**Which of the crystals of space group P6/mmm has the wanted density**

The goal is to find, among 12 crystals of space group P6/mmm, a crystal whose density is 15.37 g/cm³ to within 0.30 g/cm³. The density was computed with r2SCAN in GPAW 26.7.0, candidate by candidate. These are the candidates, along with their mean atomic mass, which is already known:

```json
[
  {"candidate": "Zn2Cd", "mean atomic mass (u)": 81.06},
  {"candidate": "KZn9Co2", "mean atomic mass (u)": 62.12},
  {"candidate": "BaGa5", "mean atomic mass (u)": 80.99},
  {"candidate": "InBi2", "mean atomic mass (u)": 177.59},
  {"candidate": "KAu5", "mean atomic mass (u)": 170.66},
  {"candidate": "IrPb", "mean atomic mass (u)": 199.71},
  {"candidate": "VB2", "mean atomic mass (u)": 24.19},
  {"candidate": "LuNi5", "mean atomic mass (u)": 78.07},
  {"candidate": "YSi2", "mean atomic mass (u)": 48.36},
  {"candidate": "LaCu3Pt2", "mean atomic mass (u)": 119.95},
  {"candidate": "ZrCo6Si6", "mean atomic mass (u)": 47.18},
  {"candidate": "TiB2", "mean atomic mass (u)": 23.16}
]
```

Earlier results for crystals of space group P6/mmm show that a higher mean atomic mass mostly goes with a higher density, so that's a useful guide for picking the next candidate.

The first calculation is for ZrCo6Si6. It gives 6.60 g/cm³. Too low means going to a higher mean atomic mass. For InBi2 (mean atomic mass 177.59 u) the result is 9.46 g/cm³. The value falls short, so the search moves to a higher mean atomic mass. IrPb, with 199.71 u, comes out at 15.54 g/cm³. It's within the tolerance, so this is the one. Total: three runs.